## Search over share of In replaced by Ga for a target lattice parameter a in In2O3 (R-3c)

The share of In replaced by Ga is sought at which In2O3 (R-3c) has a lattice parameter a of 5.031 Å (tolerance 0.030 Å). Runs are done with PBEsol+D3(BJ) in SIESTA. Calculations are restricted to the settings 0, 25, 50, 75 and 100 %.

The initial calculation is made at 75 % and returns 5.149 Å.

Above target. A run at 100 % is added to determine the direction and returns 5.019 Å.

That meets the target of 5.031 Å within the set tolerance, so no further runs are needed.